**Elemental crystals: crystal with a given density of states near the Fermi level**

We seek, among 12 elemental crystals, one whose density of states near the Fermi level is 0.437 states/eV per atom within 0.020 states/eV per atom, calculating the density of states near the Fermi level of one candidate at a time with PBE+D3(BJ) in Quantum ESPRESSO.

The table lists the mean nearest-neighbour distance of each candidate as obtained in earlier calculations.

| candidate | mean nearest-neighbour distance (Å) |
|---|---|
| As (Cmce) | 2.4909 |
| Ag (hcp) | 2.8829 |
| S (Pm-3m) | 2.5456 |
| Au (fcc) | 2.8985 |
| Te (Pm-3m) | 3.1479 |
| Sn (I4_1/amd) | 3.0295 |
| Sb (hcp) | 3.2752 |
| Al (hcp) | 2.8027 |
| Sb (bcc) | 3.2293 |
| S (Cmmm) | 2.5410 |
| K (bcc) | 4.4747 |
| Cu (hcp) | 2.5073 |

Earlier results for elemental crystals show that those with a larger mean nearest-neighbour distance mostly have a higher density of states near the Fermi level. This guides the choice among the candidates.

Run 1, Sb (hcp): 0.665 states/eV per atom.

Above the target, so the choice moves to a smaller mean nearest-neighbour distance. S (Pm-3m) (2.5456 Å) gives 0.445 states/eV per atom.

This meets the target of 0.437 states/eV per atom, so the search ends with this crystal.